Locating the strain along [010] under uniaxial stress at which FeNiB2 (Amm2) attains a given mean nearest-neighbour distance

At which strain along [010] under uniaxial stress does the mean nearest-neighbour distance of FeNiB2 (Amm2) come to 1.955 Å, within 0.001 Å? This was determined from PET-OMat-S calculations performed in UPET. Runs are available at -2.4, -1.2, 0, +1.2 and +2.4 % and at no other settings.

At -2.4 %, the initial run gave a value of 1.967 Å. An extreme setting was used for the first run, and its value exceeded the target. The remaining candidates therefore all lay to one side of it. Moving to -1.2 % gave 1.963 Å. From a linear estimate through the last two runs, the target should be reached at roughly +1.2 %. At +1.2 %, the closest accessible setting, the value was 1.955 Å. The result is within the tolerance, and no further runs were needed. In total the search took three runs.

The runs set out above are listed again below, in the order in which they were completed.

```
strain (%)  mean nearest-neighbour distance (Å)
-2.4                                      1.967
-1.2                                      1.963
1.2                                       1.955
```